Calculations with VASP, using PBE, are employed to determine the share of Co replaced by Mn at which the net spin moment per atom of ZnCo3F8 (P2/m) equals 1.268 μB to within 0.030 μB. Calculations are, however, available only at 0, 33.3, 66.7 and 100 %, so the answer must be drawn from these settings alone.

At 33.3 %, the calculation yields 0.917 μB. This is too low, and a single run does not show in which direction to proceed, so a second run is made at 0 %. It gives 0.750 μB.

The last step went the wrong way, so the next run is at 66.7 %, on the other side. It gives 1.083 μB. Continuing in the same direction to 100 %, one obtains 1.250 μB. As this is within the tolerance of the target, the search is complete, having required four runs in all.

All the runs discussed in this section are collected below, in order of execution.

| share replaced (%) | net moment per atom (μB) |
|---|---|
| 33.3 | 0.917 |
| 0 | 0.750 |
| 66.7 | 1.083 |
| 100 | 1.250 |